**Finding the biaxial strain in the (0001) plane that gives MoTeSe (P-6m2) a target mean nearest-neighbour distance**

The target is a mean nearest-neighbour distance of 2.6517 Å for MoTeSe (P-6m2), with a tolerance of 0.0010 Å, and the setting to be varied is the biaxial strain in the (0001) plane. The calculations are done with LDA in SIESTA. It should be kept in mind that the runs are restricted to the settings 0, +1.2, +2.4 and +3.6 %.

Starting at 0 %, the calculation returns 2.6271 Å. So far the value is too low. Since stretching a crystal usually moves its atoms apart, the next setting should lie on the side that corrects this, and +2.4 % was chosen. It gave 2.6432 Å. A straight line through the last two results reaches the target at about +3.7 %. The nearest available setting is +3.6 %, which gives 2.6519 Å. With this result the target of 2.6517 Å is met within the tolerance, and the search ends.